Question: which biaxial strain in the (11-20) plane gives RbYS2 (R-3m) a mean nearest-neighbour distance of 2.8842 Å, to within 0.0010 Å? Runs with UPET at the PET-OMAD-S level settle it. The calculations are limited to -2, -1, 0, +1 and +2 %.

Starting at 0 %, we obtain 2.8759 Å. The current value is too low. Stretching a crystal usually moves its atoms apart, so +1 % is the next choice, and it gives 2.8817 Å. Right direction, too short a step. Going on to +2 % gives 2.8881 Å. The search ends without a match. The target, 2.8842 Å, lies between the results for the neighbouring settings +1 % and +2 %, yet both miss it by more than the tolerance. +1 % comes closest, at 2.8817 Å. Linear interpolation puts the target near +1.4 %.